Problem: from 17 films that contain tellurium, find a crystal with an ionisation energy of 5.98 eV (tolerance 0.05 eV). The ionisation energy is computed with r2SCAN in VASP for one candidate at a time. All calculations used structures previously relaxed with PBEsol.

Values of band gap, known from earlier calculations, are as follows for each candidate.

```
candidate          crystal structure                     film  band gap (eV)
Sn2TeS(010)                       Cm                    4.3 Å            1.4
Sc2GeTe3Se(010)                 Imm2                    8.7 Å            0.4
MgCd4Te3Se2(100)               I-4m2                    6.7 Å            1.8
Te2Se(100)                        C2                   10.8 Å            0.8
LiBiTeSe(100)                 Pmn2_1                    6.7 Å            0.7
CdHg2Te3(010)                   Imm2                   20.8 Å            0.6
CdTe(110)                zinc blende                   13.8 Å            1.7
Nb2Te3(010)                     C2/m                    3.6 Å            0.3
Y2TeO2(100)                   I4/mmm                    7.8 Å            1.1
Te8Se(100)                        C2                   14.8 Å            0.7
Sn5Te4Se(11-20)                 R-3m                    8.8 Å            0.6
HgCdTe2(11-20)                  P3m1                    9.2 Å            1.5
MgCd3Te2S2(11-20)                R3m                    4.3 Å            2.7
ZrGeTe4(110)                  Cmc2_1                    7.7 Å            0.7
Ge3TeSeS(010)                     Cm                    4.0 Å            1.2
MgZnTe2(11-20)                   R3m                   11.0 Å            2.5
HfPtSn2Te8(110)                    –  11 Å, Hf at the surface            0.4
```

For films that contain tellurium, earlier results indicate that a larger band gap mostly goes with a higher ionisation energy. The search uses this relation.

For MgZnTe2(11-20), chosen first, the result is 5.73 eV.

Since the value falls short of the target, we turn to a crystal with a larger band gap, MgCd3Te2S2(11-20) (2.7 eV). Its result is 6.00 eV.

Since this value is within the tolerance of the target, the crystal is the one sought, found after two runs.